## Searching crystals of space group C2 for a given volume per atom

Among 8 crystals of space group C2, we are looking for one with a volume per atom of 10.1 Å³, within 0.2 Å³. We compute the volume per atom for one crystal after another, using PBE+U in VASP.

The table below gives the mean atomic mass of each candidate, which we know in advance.

```json
[
  {"candidate": "Na3LiV4O12", "mean atomic mass (u)": 23.58},
  {"candidate": "Cr9Cu3O16", "mean atomic mass (u)": 32.66},
  {"candidate": "Li5Cr5Fe2O12", "mean atomic mass (u)": 24.93},
  {"candidate": "LiMnAs2O7", "mean atomic mass (u)": 29.43},
  {"candidate": "MgMn5O8", "mean atomic mass (u)": 30.50},
  {"candidate": "CaCo2Sb2O7", "mean atomic mass (u)": 42.79},
  {"candidate": "Li4MnTeO6", "mean atomic mass (u)": 25.52},
  {"candidate": "Li5Mn2CoO8", "mean atomic mass (u)": 20.72}
]
```

Among crystals of space group C2, earlier results show that a higher mean atomic mass mostly comes with a larger volume per atom. This guides which candidate we try next.

We start with Cr9Cu3O16, and its volume per atom comes out as 10.9 Å³. The result exceeds the target. The next choice, MgMn5O8, has a lower mean atomic mass of 30.50 u and gives 11.6 Å³. With MgMn5O8 we actually got further from the target, which the rule of thumb didn't predict. Clearly the mean atomic mass doesn't decide everything. To bring the value down, Li4MnTeO6 is taken next, since its mean atomic mass is lower (25.52 u). The result is 10.1 Å³. That settles it: this is the crystal we were looking for, found after three runs.